The volume per atom of MnPt3 (Cu3Au type) is to be brought to 15.044 Å³, within 0.020 Å³, by adjusting the pressure. Each setting is calculated with PBE using the unnamed code. Calculations are available only at the following settings: 0, 1.5, 3 and 6 GPa.

A first calculation at 0 GPa gives 15.150 Å³.

The next run uses 1.5 GPa and gives 15.046 Å³. This choice follows from the value so far being too high, since pressure lowers the volume per atom.

That is close enough to 15.044 Å³, and no further runs are made. In total two runs were needed.